Setting the volume per atom of PtS2 (CdI2 type): a search over biaxial strain in the (10-10) plane

PtS2 (CdI2 type): the biaxial strain in the (10-10) plane is sought at which the volume per atom equals 18.7 Å³ within 0.1 Å³. Runs use rVV10 in the unnamed plane-wave code. The available settings are limited to -3, -1.5, 0, +1.5 and +3 %.

First run, at 0 %: 19.1 Å³. The last result was too high. Given that stretching a crystal usually gives it more volume, −3 % is chosen next. It yields 18.3 Å³. From a straight line through the two latest results, the target is expected near −1.5 %. At −1.5 %, the nearest setting available, the result is 18.7 Å³. This is within tolerance. The search ends.